## Searching films that contain fluorine for a given electron affinity

We look among 8 films that contain fluorine for one whose electron affinity is 1.929 eV, to within 0.100 eV. Each candidate is calculated separately with LDA in VASP. The crystal structures were relaxed beforehand with PBE, a different method from the one used here.

Here is the band gap of each candidate, known from earlier calculations:

| candidate | crystal structure | film | band gap (eV) |
|---|---|---|---|
| AgHF2(10-10) | R-3m | 8.9 Å | 0.76 |
| K2SiBrF5(110) | – | 12 Å, Br at the surface | 1.41 |
| KCaCO3F(11-20) | P-6m2 | 12.9 Å | 3.85 |
| K2SiF6(110) | – | 12 Å, F at the surface | 6.64 |
| Pb2PF(11-20) | R-3m | 8.3 Å | 0.32 |
| BaClF(100) | P4/nmm | 11.1 Å | 4.90 |
| SrF2(311) | fluorite | 10.6 Å | 5.38 |
| BaF2(111) | fluorite | 10.9 Å | 6.02 |

For films that contain fluorine, earlier results point one way: a larger band gap mostly comes with a smaller electron affinity. The choice of candidate follows this. We start with BaF2(111), which gives 1.588 eV. Too low. So next a crystal with a smaller band gap: SrF2(311), whose band gap is 5.38 eV. It gives 1.875 eV. That matches the target of 1.929 eV, so this crystal is the one, found after two runs.